Which of 15 crystals that contain niobium has a maximum zone-centre phonon frequency without LO shift of 771 cm⁻¹, within 20 cm⁻¹? To find out, we calculate the maximum zone-centre phonon frequency without LO shift with MACE-MPA-0 in MACE 0.3.16, one candidate at a time.

Here is the known mean atomic mass for each candidate:

| candidate | structure | mean atomic mass (u) |
|---|---|---|
| NbMo | P2/m | 94.43 |
| Ti5NbN6 | C2/m | 34.69 |
| ZrNbSnO6 | P3m1 | 44.31 |
| HfTiNb2O8 | I-42m | 45.01 |
| Na3NbH6O7 | R3 | 16.47 |
| Nb2Sn2Pb4O13 | Imm2 | 69.52 |
| Hf3NbN4 | P4/mmm | 85.55 |
| NbAl5AgW2 | Fmm2 | 78.15 |
| Ta2Nb3C5 | Immm | 70.07 |
| TaNbRuW | F-43m | 139.69 |
| TaNb2C3 | Cmmm | 67.13 |
| NbCrMo | P3m1 | 80.28 |
| Nb3W4 | C2/m | 144.87 |
| TiTaNbIr9 | P4mm | 170.98 |
| Nb2Si3C5 | P3m1 | 33.01 |

For crystals that contain niobium, earlier results show that mean atomic mass and maximum zone-centre phonon frequency without LO shift tend to move in opposite directions: a higher mean atomic mass mostly means a lower maximum zone-centre phonon frequency without LO shift. We use this to pick the next candidate.

1. Our first calculation, for NbMo, gives 237 cm⁻¹.
2. The value lies below the target. A crystal with a lower mean atomic mass should help, so TaNb2C3 (67.13 u) is next, giving 604 cm⁻¹.
3. The last two results, joined by a straight line, reach the target at a mean atomic mass of about 54.71 u. Among the remaining crystals, HfTiNb2O8 is nearest with 45.01 u, giving 674 cm⁻¹.
4. That falls short of the target, which points to a lower mean atomic mass. The choice is Ti5NbN6, with a mean atomic mass of 34.69 u, and it comes out at 581 cm⁻¹.
5. The result for Ti5NbN6 moved away from the target, against the rule of thumb, so the mean atomic mass is not all that counts. The search goes on. Since the value falls short, we look for a lower mean atomic mass and choose Na3NbH6O7, with 16.47 u. Its result is 3187 cm⁻¹.
6. On a straight line through the last two results, the target falls at a mean atomic mass of about 33.36 u. So we try Nb2Si3C5, the closest one left at 33.01 u, and get 782 cm⁻¹.

That settles it: this crystal is the one we were after.